### Tuning the minimum direct gap of Bi2Te3 (R-3m) by strain along [0001] under uniaxial stress

To establish the strain along [0001] under uniaxial stress that gives Bi2Te3 (R-3m) a minimum direct gap of 0.81 eV, within 0.01 eV, a series of r2SCAN+D3(BJ) calculations is run in the unnamed code. Calculations are available only at 0, +0.8, +1.6 and +2.4 %.

Initially, a run is made at +2.4 %. It returns 0.86 eV. A value that is too high at the very edge of the range leaves only one direction open. Accordingly, +0.8 % is tried next, with a result of 0.75 eV. The last two results, joined by a straight line, point to about +1.67 %. The nearest available setting is used, at +1.6 %, and gives 0.81 eV. This satisfies the tolerance. The search therefore ends, having required three runs in total.

The following table gives all runs in the order in which they were made.

| strain (%) | minimum direct gap (eV) |
|---|---|
| 2.4 | 0.86 |
| 0.8 | 0.75 |
| 1.6 | 0.81 |